We determine the share of Y replaced by Lu for which the lattice parameter a of YCd (CsCl type) equals 5.1465 Å within 0.0060 Å, and we do so by running r2SCAN calculations in GPAW. Only the settings 0, 33.3, 66.7 and 100 % are open to us for calculations.

We start at 33.3 % and obtain 5.2348 Å.

The value lies above the target. Since a single run does not tell us the direction, we try 100 % next and obtain 5.1478 Å.

This meets the target of 5.1465 Å within the tolerance, and the search finishes after two runs.